## Searching crystals that contain lead for a given minimum direct gap

Here is the search for a minimum direct gap of 1.0 eV, within 0.1 eV, among 9 crystals that contain lead. Each candidate was calculated in turn with PBEsol+D3(BJ) in GPAW 26.7.0. These calculations start from structures that had already been relaxed with r2SCAN. The mean atomic mass was already known for every candidate, as listed below.

```
candidate	structure	mean atomic mass (u)
Mg2GePbO4	Cm	49.1
Cd5PbSe3S3	P3m1	91.9
ZnPb3SeS3	Pm	107.8
Zn5PbTe6	P3m1	108.3
ZnPb2O3	C2/m	88.0
Na2SrPbS4	I-42m	58.6
ZnSn2PbO6	R3	60.6
Cu2PbO2	C2/c	73.3
GaPbBO4	Pnma	50.2
```

For crystals that contain lead, previous results suggest that the mean atomic mass and the minimum direct gap mostly move in opposite directions. Candidates with a higher mean atomic mass should therefore have a smaller minimum direct gap, and I chose on that basis.

Starting with ZnPb3SeS3, I got a minimum direct gap of 1.5 eV.

Too high, so I picked Zn5PbTe6, whose mean atomic mass of 108.3 u is higher. Its result was 1.0 eV.

This one fits, and the search ended after two runs.